This record asks which of 12 point defects in crystals that contain platinum has a substitution energy of 1.165 eV, to within 0.090 eV. The substitution energy is calculated for one candidate at a time with MACE-MPA-0 in MACE. Previous calculations supply the change in volume per atom of each candidate, shown in the table that follows.

| candidate | crystal structure | defect | change in volume (%) |
|---|---|---|---|
| BaPtSi | P2_13 | Au-doped, cell of 24 atoms | 1.0 |
| NiPtSi | Imm2 | Co-doped, +3% biaxial strain in the (110) plane, cell of 24 atoms | −0.1 |
| HgPt5P | P4/mmm | Au-doped, cell of 28 atoms | 0.7 |
| V3Pt | Pm-3n | Mo-doped, cell of 32 atoms | 0.7 |
| AuPt3 | Cmmm | Ag-doped, cell of 32 atoms | −0.2 |
| CoPtSi4 | R-3m | Ni-doped, cell of 24 atoms | 0.4 |
| MgPtO2 | R-3m | Li-doped, cell of 28 atoms | 0.2 |
| Pt2MoSi3 | Pmc2_1 | Ge-doped, cell of 24 atoms | 0.9 |
| Al4CuPt | I422 | Ga-doped, cell of 24 atoms | 0.0 |
| Pt | fcc | Au-doped, cell of 27 atoms | 0.4 |
| Pt2Si3 | P6_3/mmc | Au-doped, cell of 40 atoms | 0.6 |
| Zr4Pt3RuSi4 | Pm | Bi-doped, cell of 24 atoms | 3.6 |

Earlier work on point defects in crystals that contain platinum suggests that their changes in volume per atom and substitution energies mostly rise together, a larger change in volume per atom going with a higher substitution energy. That guided the selection here.

A first calculation for Bi-doped Zr4Pt3RuSi4 returns 2.627 eV. To bring the value down, a candidate with a smaller change in volume per atom is needed. Au-doped BaPtSi, whose change in volume per atom is 1.0 %, gives 1.139 eV. This crystal is therefore the one sought, and the search ends here.